The aim here is a density of 3.58 g/cm³ for TiSiC2 (P6_3mc), accurate to 0.01 g/cm³, and the setting to vary is the biaxial strain in the (0001) plane. All runs use PBE in Quantum ESPRESSO. The calculations are limited to a fixed set of settings, namely -1.5, 0, +1.5 and +3 %, and no values in between are available.

At 0 %, the starting point, the result is 3.51 g/cm³.

The value so far is too low. Since stretching a crystal usually lowers its density, the next setting should lie on the side this indicates, and so we take -1.5 %, which gives 3.58 g/cm³.

This result is within the tolerance, so the search is finished.